For Zr3C2 (P6_3/mmc), the aim is to locate the pressure at which the density equals 6.745 g/cm³ within 0.020 g/cm³. The runs below were done with LDA in CP2K. Calculations for this entry are available only at 0, 2, 4 and 8 GPa.

Starting at 2 GPa, the calculation gives 6.652 g/cm³.
The value so far is too low, and since pressure raises the density, the next setting to try is 8 GPa, which gives 6.908 g/cm³.
By a linear estimate from the last two runs, the target should lie near 4.2 GPa. Using the closest available setting, 4 GPa, gives 6.740 g/cm³.
This meets the target of 6.745 g/cm³ within the tolerance, and the search is complete.